The task is to find, among 10 films that contain lutetium, a crystal with a minimum direct gap of 0.774 eV, within 0.100 eV. We calculate the minimum direct gap for one candidate after another, with PBE in Quantum ESPRESSO 7.5.

From earlier calculations, the mean nearest-neighbour distance of each candidate is already known. The values are listed below.

```
candidate	crystal structure	film	mean nearest-neighbour distance (Å)
LaLuO3(11-20)	P3m1	7.5 Å	2.17
LuNbO4(001)	P2/c	10.5 Å	1.94
Lu2Sc2SO5(001)	–	12 Å, S at the surface	2.16
NaLuO2(001)	I4_1/amd	10.1 Å	2.19
LuN(001)	rock salt	4.7 Å	2.21
Lu2Sc3N5(010)	Immm	9.2 Å	2.22
LuYV2O8(100)	I-4m2	7.1 Å	1.79
Lu2Sc2SeO5(001)	–	12 Å, Se at the surface	2.17
LuTaO4(010)	Pc	5.1 Å	1.95
LuScO3(001)	–	12 Å, O at the surface	2.10
```

In earlier results for films that contain lutetium, crystals whose mean nearest-neighbour distance is larger mostly have a minimum direct gap that is smaller. This gives us a reasonable order in which to try the candidates.

We start the search with NaLuO2(001) and obtain 2.938 eV. This is too high, so we turn to a crystal with a larger mean nearest-neighbour distance: Lu2Sc3N5(010), whose mean nearest-neighbour distance is 2.22 Å. It gives 0.183 eV. A linear estimate gives a mean nearest-neighbour distance of about 2.21 Å. Among the remaining candidates, LuN(001) comes closest at 2.21 Å. It gives 0.772 eV. This crystal is the one we were looking for, so the search ends here.